## Searching crystals with the bcc structure for a target Fermi velocity

Our goal is a Fermi velocity of 4.3 ×10⁵ m/s, within 0.4 ×10⁵ m/s, among 9 crystals with the bcc structure. We run WC in GPAW 26.7.0 on one candidate at a time. Earlier calculations give the volume per atom for each of the candidates, as listed below.

| candidate | volume per atom (Å³) |
|---|---|
| Fe | 11.0 |
| Ti | 16.5 |
| Sb | 25.9 |
| Ta | 17.8 |
| Au | 17.5 |
| Li | 20.7 |
| Pb | 29.9 |
| Nb | 17.5 |
| Na | 36.9 |

Within crystals with the bcc structure, earlier results link the two properties. Crystals with a larger volume per atom mostly have a higher Fermi velocity, and we pick the next candidate with this in mind.

The first candidate is Sb, and its Fermi velocity comes out as 14.5 ×10⁵ m/s.

The value is above the target, so we go to a smaller volume per atom. Fe, with 11.0 Å³, gives 4.2 ×10⁵ m/s.

This is the one we were looking for, found after two runs.